Here the question is which of 12 crystals that contain silicon reaches an effective hole mass of 1.70 mₑ, within 0.10 mₑ. The candidates are calculated with SCAN in VASP, one at a time. The crystal structures were relaxed beforehand with r2SCAN, a different method from the one used for these values. Each candidate's band gap has been calculated before, and the values are summarised below.

<table>
<tr><th>candidate</th><th>structure</th><th>band gap (eV)</th></tr>
<tr><td>HfSi2GeO8</td><td>Pmmm</td><td>2.25</td></tr>
<tr><td>TiSi2Ge4SnO16</td><td>Pmm2</td><td>2.19</td></tr>
<tr><td>SiGePbO6</td><td>P2</td><td>2.03</td></tr>
<tr><td>Si2Sn2SO7</td><td>Cm</td><td>1.43</td></tr>
<tr><td>Si4GeSn</td><td>P3m1</td><td>0.37</td></tr>
<tr><td>HfSiGe2O8</td><td>C2/m</td><td>3.02</td></tr>
<tr><td>ZrSi4Sn3S2O14</td><td>Pm</td><td>1.79</td></tr>
<tr><td>Si9Ge</td><td>R3m</td><td>0.77</td></tr>
<tr><td>SiGe4SnC6</td><td>Cm</td><td>1.53</td></tr>
<tr><td>Zr2Si2SO7</td><td>Cm</td><td>3.27</td></tr>
<tr><td>SiSbAsO7</td><td>P6_3</td><td>2.90</td></tr>
<tr><td>HgSiH2O4</td><td>Pmc2_1</td><td>1.06</td></tr>
</table>

For crystals that contain silicon, a larger band gap has mostly gone together with a larger effective hole mass in earlier results. We use this to decide which candidate to try. The first candidate is Si9Ge, with an effective hole mass of 0.22 mₑ. As the value falls short of the target, a crystal with a larger band gap is chosen next. This is HfSi2GeO8, at 2.25 eV, and the result is 1.70 mₑ. Since the result lies within the tolerance of the target, this is the crystal we were searching for.